At what share of As replaced by Sb does the lattice parameter c of AlGaInAs3 (Pm) reach 10.77 Å, to within 0.04 Å? Calculations with r2SCAN in VASP 6.6.1 answer the question. Only certain settings are open to the calculations here, namely 0, 33.3, 66.7, 83.3 and 100 %.

At 100 %, the starting point, the result is 10.89 Å.
The search began at an extreme setting, and the result came out too high. That leaves settings on one side only. Trying 66.7 % next gives 10.63 Å.
A straight line through the last two runs reaches the target at about 85 %. The nearest available setting is 83.3 %, which gives 10.75 Å.
The result is within the tolerance, so the search finishes after three runs.